We search for the thickness of a film with (10-10) faces that brings the surface energy of NiCuSb2 (P-3m1) to 0.769 J/m² within 0.008 J/m², using PET-OMat-S in UPET 0.3.1. The available runs cover 3.5, 7, 10.5 and 14 Å and no settings in between.

A first calculation at 7 Å returns 0.669 J/m². That lies below the target. One run cannot show which way to move, so the next run goes to 3.5 Å and gives 0.600 J/m². The last step goes the wrong way, so the next run moves to the other side, 14 Å. It gives 0.764 J/m². This is close enough to 0.769 J/m² to meet the tolerance, so no further runs follow.